Among 13 crystals of three elements, we looked for a crystal whose band gap came to 1.47 eV, to within 0.20 eV, running PBE+D3 in SIESTA 5.4.2 for one candidate at a time. We did not relax the structures in these runs. That had been done beforehand with PBEsol.

What we knew going in was the mean atomic mass of each candidate, shown below.

```
candidate  structure  mean atomic mass (u)
Ga2InP3        I-4m2                 57.86
AlGa2P3        I-4m2                 43.23
ZnIn2Se4       I-42m                 87.27
GaInN2          P3m1                 53.14
Mg5ZnO6         C2/m                 23.57
AlInO3           R3c                 37.96
GaAlN2          R-3m                 31.18
SiGeO4       P-42_1m                 27.45
MgGeN2          P3m1                 31.24
Si3GeO8           C2                 23.74
SiGeO4        C222_1                 27.45
BaSrBi          Imm2                144.64
Al3In2As5         C2                 68.52
```

Among crystals of three elements, earlier results showed a higher mean atomic mass mostly going with a smaller band gap, and that guided which candidate we picked.

1. We picked SiGeO4 (C222_1) to start with, and it came out at 4.37 eV.
2. The value was too high. Next came ZnIn2Se4, a crystal with a higher mean atomic mass (87.27 u), and it gave 0.97 eV.
3. From the last two results, a straight line gave about 78.47 u as the mean atomic mass to aim for. Among the remaining crystals Al3In2As5 was closest, at 68.52 u, and it gave 1.19 eV.
4. A straight line through the last two results put the target at a mean atomic mass of about 44.66 u. Of the crystals left, AlGa2P3 came nearest, with 43.23 u, and it gave 1.61 eV.

So this was the crystal we had been looking for.